**Worked example: which pressure yields the wanted change in volume per atom for Sn3N4 (Fd-3m)**

Exercise: find the pressure for which the change in volume per atom of Sn3N4 (Fd-3m) equals -5.589 % to within 0.200 %. We use LDA, as implemented in CP2K 2026.2. The allowed settings are 3, 6, 9 and 12 GPa, and no others.

The first run is at 3 GPa. It gives -1.585 %.

The first setting lies at the end of the range. Its value is too high. So the search continues on the one side that is left, with 9 GPa. This gives -4.381 %.

The linear estimate is 11.6 GPa. Of the available settings, 12 GPa is nearest. It yields -5.630 %.

This is within the tolerance. The search ends here.

The next table summarizes the runs described so far. They are listed in the order in which they were carried out.

```
pressure (GPa)  change in volume (%)
3                             -1.585
9                             -4.381
12                            -5.630
```